This section searches 14 crystals that contain fluorine for a Young's modulus of 42.6 GPa, with a tolerance of 5.0 GPa. Each candidate is calculated in turn with MACE-MPA-0 using MACE. Earlier calculations give the mean nearest-neighbour distance of each candidate, listed in the following table.

```
candidate                  mean nearest-neighbour distance (Å)
KMnF3 (cubic perovskite)                                 2.315
NiF2 (rutile)                                            2.017
Na4ClF3 (Pm-3m)                                          2.548
Na2ClF (P4/mmm)                                          2.664
Sr2ScMnO5F (Pmmm)                                        2.116
HgF2 (fluorite)                                          2.455
NaMnF3 (cubic perovskite)                                2.280
Na4Cl3F (Pm-3m)                                          2.775
Mg3FeF8 (Cmmm)                                           2.022
Cs2TlMoF6 (Fm-3m)                                        2.443
Sr2MnInO5F (Pmmm)                                        2.131
MnNiF6 (R-3)                                             1.863
BaF2 (fluorite)                                          2.729
CrCoCl2F2 (Cmmm)                                         2.194
```

Within crystals that contain fluorine, earlier results link a larger mean nearest-neighbour distance to a smaller value of Young's modulus in most cases. The candidates are chosen accordingly.

For MnNiF6, the first candidate, the calculation gives 89.1 GPa. To bring the value down, the next candidate is Sr2ScMnO5F, with a larger mean nearest-neighbour distance of 2.116 Å. Its result is 204.6 GPa. The calculation for Sr2ScMnO5F did not bring the result closer to the target, which shows that factors other than the mean nearest-neighbour distance play a part. The search goes on. To bring the value down, the next candidate is Na4Cl3F, with a larger mean nearest-neighbour distance of 2.775 Å. Its result is 37.7 GPa. This crystal fulfils the condition, which concludes the search.